For Sr2HfTiO6 (Amm2), the question is which strain along [010] under uniaxial stress brings the density to 6.216 g/cm³, within 0.009 g/cm³. This is answered by calculations with MACE-MPA-0 in MACE. Runs are limited to -4.5, -3, -1.5 and 0 %, and no intermediate settings are available.

A first calculation is made at 0 % and gives 6.149 g/cm³.

So far the value is too low. It is known that stretching a crystal usually lowers its density. The search therefore moves to −1.5 %, which gives 6.197 g/cm³.

Moving further in the same direction, to −4.5 %, is the next step, since the last one was right but insufficient. It gives 6.288 g/cm³.

Since the results at −4.5 % and −1.5 % bracket the target, we choose −3 %, which lies between the two, and obtain 6.244 g/cm³.

The settings −3 % and −1.5 % are neighbours, and their results bracket the target of 6.216 g/cm³. Neither result is within the tolerance, so no setting satisfies the search. The best available is −1.5 %, which gives 6.197 g/cm³, while a linear estimate places the target at about −2.1 %.